Which crystal, of 13 crystals of three elements, reaches a band gap of 1.0 eV, within 0.1 eV? Candidates are calculated singly with r2SCAN in VASP. Atomic positions and cells were first relaxed with PBE. Each candidate's mean atomic mass, known beforehand, is given below.

<table>
<tr><th>candidate</th><th>mean atomic mass (u)</th></tr>
<tr><td>Ti3GeO8 (Cm)</td><td>29</td></tr>
<tr><td>CaMgF4 (Cmc2_1)</td><td>23</td></tr>
<tr><td>In3SbAs2 (I-4m2)</td><td>103</td></tr>
<tr><td>Al2AsP (P2_13)</td><td>40</td></tr>
<tr><td>LiScC2 (P4/nmm)</td><td>19</td></tr>
<tr><td>ScInO3 (P2/m)</td><td>42</td></tr>
<tr><td>AlAuTe2 (R-3m)</td><td>120</td></tr>
<tr><td>ZnGeO3 (R-3)</td><td>37</td></tr>
<tr><td>Zr2Rh3Mo (R-3m)</td><td>98</td></tr>
<tr><td>GeSn3O8 (Pmmm)</td><td>46</td></tr>
<tr><td>GaAl3N4 (R-3m)</td><td>26</td></tr>
<tr><td>FeNi2Pt (P3m1)</td><td>92</td></tr>
<tr><td>HfGeTe4 (Cmc2_1)</td><td>127</td></tr>
</table>

Among crystals of three elements, a higher mean atomic mass has mostly gone with a smaller band gap in earlier results. The choice follows this trend. First: GaAl3N4. Result: 3.6 eV. Since the value is too high, FeNi2Pt is tried next for its higher mean atomic mass of 92 u. It gives 0.0 eV. Since the value is too low, GeSn3O8 is tried next for its lower mean atomic mass of 46 u. It gives 1.1 eV. This crystal meets the target of 1.0 eV, and the search ends after three runs.